For Zn3Cd2Se2S3 (R3m) I look for the strain along [0001] under uniaxial stress that brings the mean nearest-neighbour distance to 2.390 Å, give or take 0.002 Å, using PBEsol in Quantum ESPRESSO. Runs are possible at -3, -1.5, 0, +1.5 and +3 % only, so I have to work with those points.

At 0 % the first run gives 2.377 Å.

The last result is too low, and stretching a crystal usually moves its atoms apart. I therefore chose +1.5 % as the next setting. Result: 2.384 Å.

Taking the last two points as a straight line puts the target at roughly +2.8 %, so I go to +3 %, the nearest setting. It gives 2.394 Å.

Neither +1.5 % nor +3 % gets within the tolerance of the target, although 2.390 Å lies between their results and no setting lies between them. I record +3 % as closest, at 2.394 Å. By linear interpolation, 2.390 Å would be reached at about +2.4 %.